Adjustment of biaxial strain in the (100) plane to a target band gap in SnO2 (rutile)

Calculations with MGGAC, carried out in VASP, are used to find the biaxial strain in the (100) plane at which SnO2 (rutile) has a band gap of 2.166 eV, to within 0.010 eV. The structures used here are those obtained earlier by relaxation with r2SCAN. At settings other than -0.75, 0, +0.75 and +1.5 %, no runs could be done.

The first run, at 0 %, gives 2.250 eV. Being too high, the result calls for a change of setting whose direction is not yet known. The run at +1.5 % gives 2.080 eV. A straight line fitted through the two latest points meets the target near +0.74 %. The closest setting available, +0.75 %, yields 2.164 eV. This lies within the tolerance, and the search ends after three runs.